The task is to find the strain along [0001] under uniaxial stress at which CoPt (R-3m) has a mean nearest-neighbour distance of 2.623 Å, to within 0.003 Å. Calculations with PBEsol, run in VASP, are used for this. Only the settings -4.5, -3, -1.5 and 0 % can be computed.

The first run, at -4.5 %, gives 2.557 Å. Result so far: too low. Physical basis for the next step: stretching a crystal usually moves its atoms apart. Next setting: -1.5 %, giving 2.599 Å. The last two results, joined by a straight line, meet the target at about +0.2 %. At 0 %, the available setting closest to this, the result is 2.622 Å. This meets the target of 2.623 Å within the tolerance. The search is complete.

All runs described above are collected in the following table in the order of execution.

```
strain (%)  mean nearest-neighbour distance (Å)
-4.5                                      2.557
-1.5                                      2.599
0                                         2.622
```